**CaTe (rock salt): solving for the biaxial strain in the (111) plane that yields a given minimum direct gap**

We want to find the biaxial strain in the (111) plane at which CaTe (rock salt) has a minimum direct gap of 2.252 eV, give or take 0.010 eV. The runs use PBEsol in VASP. You can choose from -3, -2, -1 and 0 %. Other settings cannot be run.

At 0 %, the first calculation comes out at 2.493 eV. With the first run at the end of the range already too high, every remaining candidate lies on one side. The workflow picks −2 % and obtains 2.338 eV. The last two results, joined by a straight line, point to about −3.1 %. Running at the nearest available setting, −3 %, gives 2.254 eV. Since the value is within the tolerance, the workflow stops at this point.